Which of 11 films with (11-20) faces has an electron affinity of 4.856 eV within 0.060 eV is determined by LDA calculations in GPAW, one candidate at a time. The calculations use structures relaxed with PBEsol. Earlier calculations provide the band gaps below for the candidates.

| candidate | crystal structure | film | band gap (eV) |
|---|---|---|---|
| Cd3Hg2Ge5N10(11-20) | – | 8 Å, Hg at the surface | 0.33 |
| Ga4Sb2AsP(11-20) | – | 8 Å, P at the surface | 0.78 |
| GaTlAsP(11-20) | P3m1 | 8.2 Å | 0.97 |
| AlAuTe2(11-20) | P3m1 | 8.8 Å | 1.13 |
| MgCdS2(11-20) | P3m1 | 4.1 Å | 2.92 |
| Cd3Ge5Pb2N10(11-20) | – | 8 Å, Pb at the surface | 0.50 |
| Sc2Al3B5N10(11-20) | – | 7 Å, Sc at the surface | 1.85 |
| CdHgTeS(11-20) | P3m1 | 8.7 Å | 1.04 |
| CdO(11-20) | wurtzite | 5.5 Å | 0.84 |
| NaInSe2(11-20) | R-3m | 5.9 Å | 0.75 |
| Si3SnC4(11-20) | P3m1 | 8.0 Å | 0.22 |

Earlier results for films with (11-20) faces show that those with a larger band gap mostly have a smaller electron affinity, which guides the choice.

1. The electron affinity of NaInSe2(11-20), the first candidate, comes out as 4.075 eV.
2. To raise the result, Si3SnC4(11-20) is chosen for its smaller band gap of 0.22 eV. It gives 4.860 eV.

The result is within tolerance, and the search ends with this crystal after two runs.